Finding the thickness of a film with (010) faces at which TaNbN2 (Pmm2) reaches a target mean nearest-neighbour distance

The aim is to find the thickness of a film with (010) faces at which the mean nearest-neighbour distance of TaNbN2 (Pmm2) equals 2.13 Å to within 0.01 Å. I use PBEsol calculations carried out with Quantum ESPRESSO 7.5. I could only run calculations at 4.4, 7.3, 10.3 and 13.2 Å, so the answer is restricted to these settings.

A first calculation at 10.3 Å results in 2.15 Å.

This is too high, and a single run does not show which direction to take, so I run a second calculation at 7.3 Å. It gives 2.13 Å.

This is close enough to 2.13 Å to meet the tolerance, and I stopped there.